Among 10 crystals that contain bismuth, which one has an effective electron mass equal to 1.19 mₑ, to within 0.03 mₑ? We answer this by calculating the effective electron mass of candidates in turn, using PBE+D3(BJ) in Quantum ESPRESSO 7.5. Earlier calculations have provided the band gap for every candidate. These are collected in the following table.

```
candidate	structure	band gap (eV)
BiIO	Pnma	2.0
BiAsF10	P4/m	2.2
KBiO2	P4mm	0.8
BiSbI6	R3	2.1
BiIO	P4/nmm	1.6
BiSeI	Pnma	1.5
AgBiCl4	C2/m	1.7
Bi4Sb4TeSe6S5	Pm	0.3
Bi3SbTe3S3	Pm	0.4
AuBiH4O4	P2/m	2.2
```

Previous results for crystals that contain bismuth suggest that a larger band gap generally accompanies a larger effective electron mass. The choice of candidate is guided by this.

The search opens with BiSeI, which gives 0.26 mₑ.

That is too low, so we turn to a crystal with a larger band gap: BiAsF10, whose band gap is 2.2 eV. It gives 1.18 mₑ.

This is the crystal we were looking for, so the search ends here.